To find the thickness of a hydrogen-capped film with (100) faces that brings the minimum direct gap of SiGe (Pmma) to 2.195 eV within 0.050 eV, runs with PBE in Quantum ESPRESSO 7.5 are made at several settings. Before these calculations, the structures were relaxed with another method, PBEsol. Runs could be performed at 3.9, 5.9, 7.9 and 9.8 Å and at no other settings.

Starting at 7.9 Å, the value obtained is 1.280 eV. With the result too low and no direction yet known, a second run is made at 5.9 Å, giving 1.559 eV. The direction was right, the distance not. At 3.9 Å, further along, the value is 2.179 eV. The result falls within the tolerance, which concluded the search.